Finding the strain along [010] under uniaxial stress that gives ZrHfTi2Si4Ge4 (C222) the wanted transverse strain

At which strain along [010] under uniaxial stress does the transverse strain of ZrHfTi2Si4Ge4 (C222) reach 0.223 %, within 0.030 %? We answer this with PBEsol calculations in GPAW 26.7.0. We pick the answer from -1.5, -0.75, +0.75 and +1.5 %, because those are the only settings we can run.

We start at +1.5 % and get -0.244 %. So far the result is too low. We know that a crystal that is stretched in one direction usually shrinks across it, so the next run uses +0.75 % and gives -0.132 %. A straight line through the last two runs reaches the target at about -1.63 %. The nearest available setting is -1.5 %, which gives 0.298 %. The target lies between the results at -1.5 % and +0.75 %, so we try -0.75 %, which lies between them. It gives 0.150 %. We find no setting that hits 0.223 %. The results for -1.5 % and -0.75 % sit on either side of it, both outside the tolerance. Of the two, -0.75 % is closer, with 0.150 %. A straight line through both results crosses 0.223 % near -1.12 %.

The following table collects the runs described above in the order in which they were carried out.

| strain (%) | transverse strain (%) |
|---|---|
| 1.5 | -0.244 |
| 0.75 | -0.132 |
| -1.5 | 0.298 |
| -0.75 | 0.150 |